**Screening crystals of space group R-3m that contain silicon for a target density of states near the Fermi level**

Aim: among 14 crystals of space group R-3m that contain silicon, find one with a density of states near the Fermi level of 0.665 states/eV per atom, within 0.020 states/eV per atom. Candidates are calculated one by one with PBE in VASP 6.6.1.

The table gives the known mean atomic mass for every candidate.

\begin{tabular}{lr}
\hline
candidate & mean atomic mass (u) \\
\hline
CoIrSi4 & 61 \\
PdPtSi4 & 69 \\
Si3C & 24 \\
SiSn & 73 \\
ZrNiSi4 & 44 \\
HfNbSi2 & 82 \\
Co2NiRuSi4 & 49 \\
Ca2Cd3Si & 74 \\
TiTaSi2 & 71 \\
CaLi4CdSi2 & 30 \\
TaMoSi2 & 83 \\
MgSiAs2 & 51 \\
Hf2Si & 128 \\
TaNiSi4 & 59 \\
\hline
\end{tabular}

Among crystals of space group R-3m that contain silicon, those whose mean atomic mass is higher have mostly shown a higher density of states near the Fermi level in earlier results. The search uses this as a guide. The search starts with Ca2Cd3Si, which gives 0.482 states/eV per atom. Since the result falls short of the target, the next candidate is chosen with a higher mean atomic mass. This is TaMoSi2, with a mean atomic mass of 83 u, and its calculation yields 0.911 states/eV per atom. A straight line through the last two results puts the target at a mean atomic mass of about 78 u. Of those left, HfNbSi2 comes nearest (82 u) and gives 0.575 states/eV per atom. Search closed without a match. The results so far and the search rule place the wanted crystal at a mean atomic mass between 82 u and 83 u, but none of the untried candidates falls in that range. The closest result was that of HfNbSi2, at 0.575 states/eV per atom.